Screening of films with (001) faces for a target ionisation energy

It is to be found which of 10 films with (001) faces reaches an ionisation energy of 5.036 eV to within 0.070 eV. For this, r2SCAN calculations in VASP 6.6.1 are run on one candidate at a time. Relaxation of the crystal structures was carried out earlier with PBE. The following table lists the band gap of the candidates, taken from earlier calculations.

<table>
<tr><th>candidate</th><th>crystal structure</th><th>film</th><th>band gap (eV)</th></tr>
<tr><td>K3Ag2F5(001)</td><td>–</td><td>14 Å, Ag at the surface</td><td>2.148</td></tr>
<tr><td>SnSe(001)</td><td>rock salt</td><td>9.1 Å</td><td>0.474</td></tr>
<tr><td>GeO2(001)</td><td>rutile</td><td>5.8 Å</td><td>2.734</td></tr>
<tr><td>Sr3Mn2O5(001)</td><td>–</td><td>13 Å, Mn at the surface</td><td>1.060</td></tr>
<tr><td>CdSb(001)</td><td>Pbca</td><td>13.1 Å</td><td>0.687</td></tr>
<tr><td>SnSe2(001)</td><td>Fd-3m</td><td>5.5 Å</td><td>0.862</td></tr>
<tr><td>KSbS2(001)</td><td>C2/c</td><td>8.9 Å</td><td>1.680</td></tr>
<tr><td>Li2HIO(001)</td><td>Pnma</td><td>13.2 Å</td><td>4.389</td></tr>
<tr><td>PbS(001)</td><td>rock salt</td><td>18.0 Å</td><td>1.448</td></tr>
<tr><td>KF(001)</td><td>–</td><td>14 Å, K at the surface</td><td>6.004</td></tr>
</table>

For films with (001) faces, it is known from earlier results that a larger band gap mostly goes with a higher ionisation energy. Candidates are chosen with this in mind.

A first calculation was made for SnSe2(001), giving 5.774 eV. That is too high, so the next candidate should have a smaller band gap: SnSe(001), with a band gap of 0.474 eV. It gives 4.291 eV. The linear estimate based on the last two results is a band gap of about 0.669 eV. Since CdSb(001), with 0.687 eV, comes nearest among the remaining candidates, it was chosen, and 4.634 eV was found. The search has been concluded without a match. On the basis of the results obtained so far and the rule used to guide the search, the wanted crystal is expected to have a band gap between 0.687 eV and 0.862 eV, but none of the untried candidates falls in that range. The closest result, 4.634 eV, was obtained for CdSb(001).